**Zn2CdS3 (I-4m2): finding the biaxial strain in the (001) plane that gives a chosen density**

This section determines the biaxial strain in the (001) plane at which Zn2CdS3 (I-4m2) attains a density of 4.366 g/cm³, with a tolerance of 0.006 g/cm³. All runs use PBE+D3(BJ) in CP2K. The settings open to calculation are -2, -1, 0, +1 and +2 %.

The first run, at 0 %, gives 4.394 g/cm³. At this stage the value is too high. Because stretching a crystal usually lowers its density, the search moves to +2 %. The result is 4.337 g/cm³. The last two runs define a straight line. It meets the target at roughly +1.0 %, so the next run is at +1 %. The value is 4.364 g/cm³. This value is close enough to the target of 4.366 g/cm³. No further run is needed.